This report tracks a search for the pressure that brings the lattice parameter a of TaNbS5 (Imma) to 4.8334 Å within 0.0020 Å, using PET-OMat-S in UPET. Runs are possible only at 0, 0.5, 1, 1.5 and 2 GPa.

We start at 2 GPa and obtain 4.8216 Å. The value so far is too low. Since pressure usually shortens the lattice parameters, the next run used 1.5 GPa, which gave 4.8293 Å. A linear estimate from the last two runs puts the target near 1.23 GPa. We run at 1 GPa, the closest available setting, and get 4.8373 Å. Outcome: no suitable setting. The results for the neighbours 1 GPa and 1.5 GPa enclose 4.8334 Å, both outside the tolerance. 1 GPa is closest, giving 4.8373 Å. The line through both results meets the target at roughly 1.24 GPa.